For Sr2TiNbO6 (P4/mmm), the biaxial strain in the (110) plane giving an in-plane stress of 5.714 GPa, within 0.700 GPa, was sought. The runs used WC in SIESTA. Runs were available for -1.6, -0.8, +0.8 and +1.6 %, and only for these.

A first run was made at +0.8 %. It gave 3.033 GPa. It is known that more stretching needs more tensile stress. With the value too low, +1.6 % was chosen next and gave 5.887 GPa. This lay close enough to 5.714 GPa, and the search was ended after two runs. Exactly 5.714 GPa corresponded to about +1.552 %, by interpolation between the runs.